### Target density of MgAgSb (half-Heusler): search over the share of Sb replaced by As

The share of Sb replaced by As is varied until the density of MgAgSb (half-Heusler) lies within 0.02 g/cm³ of 6.24 g/cm³. The density is obtained with PBEsol in VASP. Only the settings 0, 25, 50, 75 and 100 % are available for calculation.

Run 1 is at 25 % and gives 6.12 g/cm³.

The value lies too low. To find which way to go, the next run is at 75 %, and it gives 5.90 g/cm³.

The result moved away from the target. A run on the other side, at 0 %, gives 6.23 g/cm³.

The deviation from 6.24 g/cm³ is within the tolerance. In total, the search took three runs.